Using LDA in SIESTA, runs at several settings of strain along [010] under uniaxial stress are made until the density of SnPbSe2 (Amm2) lies within 0.004 g/cm³ of 7.617 g/cm³. The setting must be one of -1, 0, +1 and +2 %, as no other runs are possible.

Starting at 0 %, the result is 7.669 g/cm³.

So far the result is too high, and stretching a crystal usually lowers its density. This points to +2 % as the next setting. It gives 7.615 g/cm³.

Since this lies within the tolerance of the target value, no further runs are needed.